Biaxial strain in the (0001) plane and the density of Ga2AsN (P3m1)

This section asks one question. What biaxial strain in the (0001) plane gives Ga2AsN (P3m1) a density of 5.767 g/cm³, within 0.020 g/cm³? Runs with r2SCAN in VASP settle it. Only the settings -2.4, -1.2, 0, +1.2 and +2.4 % are available for runs.

The search begins at 0 %, with a result of 5.675 g/cm³. A value that is too low calls for a change of setting. Since stretching a crystal usually lowers its density, the change went toward −1.2 %. This gave 5.778 g/cm³.

This meets the target of 5.767 g/cm³ within the tolerance. The search ends after two runs. Between the runs, the value should equal 5.767 g/cm³ at about −1.07 %.